Screening crystals that contain indium for a target band gap

I ask which of 11 crystals that contain indium has a band gap of 2.45 eV, within 0.08 eV, and calculate the band gap for one candidate at a time with LDA in VASP 6.6.1. The structures used here had been relaxed beforehand with PBE, not with the method of the calculations themselves.

The table below gives the known mean atomic mass of all candidates.

| candidate | structure | mean atomic mass (u) |
|---|---|---|
| Sc4InN5 | I4/m | 36.5 |
| Y2GaInO6 | P-6m2 | 45.8 |
| Ga2InAu2 | P6_3/mmc | 129.6 |
| Y6GaInN8 | C2/m | 51.9 |
| InCuO2 | Pna2_1 | 52.6 |
| ScInS3 | Cm | 51.2 |
| Al3InO6 | Cm | 29.2 |
| In2SiO5 | Pnma | 42.2 |
| InAgSe2 | I-42d | 95.2 |
| InSb | zinc blende | 118.3 |
| AlGa4In3O12 | R3 | 42.1 |

For crystals that contain indium, earlier results show that a smaller band gap mostly comes with a higher mean atomic mass. This guides my choice among the candidates.

InCuO2 comes first and gives 0.43 eV. Too low. I therefore pick Al3InO6, whose mean atomic mass is lower at 29.2 u, and obtain 2.46 eV. The search is complete after two runs, since this is the crystal sought.